This entry searches 10 crystals that contain ruthenium for a density of 6.5 g/cm³. A deviation of 0.2 g/cm³ is accepted. Each candidate is calculated in turn with MACE-MPA-0 in MACE 0.3.16.

For each candidate, the mean atomic mass is known in advance:

| candidate | mean atomic mass (u) |
|---|---|
| Al6CoCu4Ru (P2/m) | 48.01 |
| Al3Rh2Ru (P-3m1) | 64.64 |
| TaZn2Ru (Heusler) | 103.19 |
| Ba3LiRu2O9 (P6_3/mmc) | 51.00 |
| CoRu3 (Imm2) | 90.54 |
| Al2PtRu (P4/mmm) | 87.53 |
| Al2RhRu (Heusler) | 64.49 |
| Al3CoNiRu (P4mm) | 49.94 |
| Al3NiCuRu (P3m1) | 50.71 |
| NbRu4MoC6 (P-6m2) | 55.43 |

This search draws on earlier results for crystals that contain ruthenium. In those, the density was mostly higher when the mean atomic mass was higher. The next candidate is chosen accordingly.

First, NbRu4MoC6 is calculated. It gives 9.2 g/cm³.

The target is lower. Hence Al6CoCu4Ru is tried, whose mean atomic mass is lower at 48.01 u. Its value is 5.8 g/cm³.

If the last two results are joined by a straight line, the target corresponds to a mean atomic mass of roughly 49.54 u. Among those not yet calculated, Al3CoNiRu (49.94 u) is nearest, and the result is 6.7 g/cm³.

This crystal meets the target of 6.5 g/cm³. The search ends here.